We look for the biaxial strain in the (0001) plane that gives Ga2PN (P3m1) a mean nearest-neighbour distance of 2.079 Å, within 0.001 Å. Each run is a PET-OMAD-S calculation in UPET. Runs were possible at a fixed set of settings only. These were -1, 0, +1 and +2 %.

The first run is at 0 %. It gives 2.064 Å. The current value is too low. Here the physics helps, since stretching a crystal usually moves its atoms apart. The next setting is therefore +2 %. It gives 2.078 Å. That is within the tolerance, and the search ends.